A search by shear modulus among crystals that contain aluminium

Calculations with SevenNet-0 in SevenNet 0.13.0, one candidate at a time, should find which of 9 crystals that contain aluminium has a shear modulus of 64.73 GPa within 2.00 GPa.

Earlier calculations provide the following values of the formation energy for the candidates.

```
candidate          formation energy (eV/atom)
MnAlInCu (P4mm)                         -0.07
AlGaO3 (R3m)                            -2.42
Al2GeSnO6 (R3)                          -2.07
Al6Co2Ni (P-3m1)                        -0.45
ZrAl8Co4 (I4/mmm)                       -0.57
Al4NiPtIr2 (Pm)                         -0.87
AlGaSbAs (Pm)                           -0.28
Hf2AlN (R-3m)                           -1.13
YAl2InN4 (P-42m)                        -0.94
```

The choice follows a trend from earlier results for crystals that contain aluminium: those with a higher formation energy mostly have a lower shear modulus. A first calculation for Al6Co2Ni yields 43.06 GPa. Too low, so we pick a crystal with a lower formation energy, namely Hf2AlN at -1.13 eV/atom. It yields 51.07 GPa. A straight line through the last two results puts the target at a formation energy of about -2.29 eV/atom. Among the crystals left, AlGaO3 comes nearest with -2.42 eV/atom, and it gives 83.24 GPa. The result lies above the target. We therefore turn to Al2GeSnO6, whose formation energy of -2.07 eV/atom is higher, and obtain 64.55 GPa. That matches the target of 64.73 GPa, and the search stops after four runs.